Which of 9 crystals that contain aluminium has a bulk modulus of 121.22 GPa, within 3.00 GPa? I calculated the bulk modulus for one candidate at a time, using PET-OMAD-S in UPET 0.3.1.

Below is the formation energy of each candidate, taken from earlier calculations.

```
candidate   structure  formation energy (eV/atom)
AlIn4BAs6        C222                       −0.10
TaNb3Al8           Cm                       −0.32
Al3SbP2          P3m1                       −0.36
Zr2Al3Ga3       P-4m2                       −0.50
AlGa3InN5          P1                       −0.64
Al2InAsN2        Imm2                       −0.58
LaAlGe         I4_1md                       −0.65
AlGaIn2Sb4         Cm                       −0.08
AlInAg2Te4        I-4                       −0.25
```

In earlier results for crystals that contain aluminium, the bulk modulus was mostly lower where the formation energy was higher. I took this as the guide for the search. First candidate: AlGaIn2Sb4, giving 45.22 GPa. Below the target. Zr2Al3Ga3 has a lower formation energy, −0.50 eV/atom, and gives 94.60 GPa. The result is below the target, so I took AlGa3InN5, with a lower formation energy of −0.64 eV/atom. It gives 171.13 GPa. The linear estimate from the last two results is a formation energy of about −0.55 eV/atom. The closest remaining candidate is Al2InAsN2, at −0.58 eV/atom, giving 120.15 GPa. So this crystal is the one that was wanted, and no further candidates need to be checked.